**Determination of the strain along [1-100] under uniaxial stress at which YSc2N3 (P-3m1) attains a specified maximum zone-centre phonon frequency without LO shift**

At which strain along [1-100] under uniaxial stress does the maximum zone-centre phonon frequency without LO shift of YSc2N3 (P-3m1) come to 607 cm⁻¹, to within 1 cm⁻¹? This is answered here by PBE calculations using GPAW 26.7.0. No settings other than -1.6, -0.8, 0, +0.8 and +1.6 % are available for runs.

At 0 %, a value of 604 cm⁻¹ is obtained. The value is below the target, and the direction of change is not yet known, so −1.6 % is tried next. It gives 611 cm⁻¹. A linear estimate from the last two results places the target near −0.69 %. The closest setting available is −0.8 %, which yields 607 cm⁻¹. The target of 607 cm⁻¹ is thus reached within the tolerance, and the search ends here.